The aim was to find which of 8 crystals that contain tellurium had a Debye temperature of 134.96 K, within 3.00 K. The Debye temperature was calculated with PET-MAD-S 1.6+D3(BJ) in UPET, one candidate at a time. Earlier calculations had already given the mean nearest-neighbour distance of every candidate. These values were as follows.

| candidate | structure | mean nearest-neighbour distance (Å) |
|---|---|---|
| Cd4HgTe4Se | Imm2 | 2.75 |
| In2Ag2TeSe3 | C2 | 2.63 |
| Zn2Cd4TeS5 | P3m1 | 2.45 |
| LiBiTeO6 | Imma | 2.01 |
| Bi2Sb2Te2Se3S | Cm | 2.82 |
| AgInTe2 | I-42d | 2.78 |
| Zn4HgTe5 | Imm2 | 2.65 |
| ZnCd2Te3 | Cmc2_1 | 2.69 |

For crystals that contain tellurium, earlier results showed that the Debye temperature was mostly lower where the mean nearest-neighbour distance was larger. The search made use of this.

The search started with ZnCd2Te3, for which the result was 170.16 K.

A result that high called for a larger mean nearest-neighbour distance. The next candidate, AgInTe2, with a mean nearest-neighbour distance of 2.78 Å, gave 137.02 K.

The result matched the target of 134.96 K within the tolerance, so this crystal was the one sought.